## Finding the biaxial strain in the (0001) plane at which VCrO3 (R32) has the wanted volume per atom

The question for VCrO3 (R32) is at which biaxial strain in the (0001) plane its volume per atom reaches 10.577 Å³, within 0.010 Å³. We answer it with MACE-MPA-0 calculations in MACE. The setup allows runs at -1, 0, +1 and +2 % only, and nothing in between.

The first run, at 0 %, gives 10.480 Å³. Our current value was too low. Physics helps here: stretching a crystal usually gives it more volume. That fixes the side of the next setting, +2 %, and the run there gave 10.673 Å³. A straight line through the last two runs reaches the target at about +1.0 %. The nearest setting available is +1 %, and it gives 10.576 Å³. The value is within the tolerance, and we stopped the search at this point, after three runs in total.